The aim is to find the pressure at which the Fermi velocity of AuHg2Bi (F-43m) reaches 8.24 ×10⁵ m/s, within 0.03 ×10⁵ m/s. Calculations with PBE in VASP are used to answer this. At settings other than 0, 1.5, 3 and 6 GPa, no runs could be done.

The search begins at 0 GPa, and the result there is 7.69 ×10⁵ m/s.

With the first run at the limit of the range and its value too low, only the settings on the far side were left to try. 1.5 GPa came next and gave 7.87 ×10⁵ m/s.

The last two runs give a linear estimate of about 4.6 GPa. The nearest setting to this is 6 GPa, where the result is 8.22 ×10⁵ m/s.

This is within the tolerance, so the search ended after three runs.